Which pressure brings the volume per atom of Co4Si3Ge (R3) to 10.88 Å³, within 0.02 Å³? Calculations with PBE, carried out in VASP, settle this. Only the settings 0, 2.5, 5 and 7.5 GPa can be computed.

The first run, at 5 GPa, gives 11.00 Å³.

At this stage the value is too high. Because pressure lowers the volume per atom, the search moves to 7.5 GPa. The result is 10.88 Å³. This meets the target of 10.88 Å³ within the tolerance. The search stops after two runs.